We want to find, among 9 crystals of three elements, one with an effective electron mass of 0.459 mₑ (within 0.030 mₑ). Each candidate is calculated in turn using LDA in Quantum ESPRESSO.

For each candidate we already have the minimum direct gap from earlier calculations:

| candidate | structure | minimum direct gap (eV) |
|---|---|---|
| BaHI | P4/nmm | 2.2 |
| SrAu2Se4 | I4_1/a | 0.5 |
| Ge2SnO6 | C222 | 2.6 |
| YScN2 | P3m1 | 1.9 |
| CdPb2S3 | P-3m1 | 0.6 |
| GeSiC2 | P-4m2 | 1.8 |
| Al2InSb3 | Imm2 | 0.9 |
| HfSi5N8 | I-4 | 3.5 |
| Ga3AlAs4 | R3m | 0.7 |

Earlier results for crystals of three elements suggest that a larger minimum direct gap usually goes with a larger effective electron mass, and we use that to guide the choice.

The first candidate is CdPb2S3, with an effective electron mass of 0.258 mₑ. Too low, so the next choice is Al2InSb3, whose minimum direct gap is larger at 0.9 eV. The result is 0.057 mₑ. The result for Al2InSb3 moved away from the target, against the rule of thumb, so the minimum direct gap is not the only thing that matters here. Since the result is too low, I moved to a crystal with a larger minimum direct gap, namely BaHI (2.2 eV), which gives 0.441 mₑ. So this is the one, and the search ends after three runs.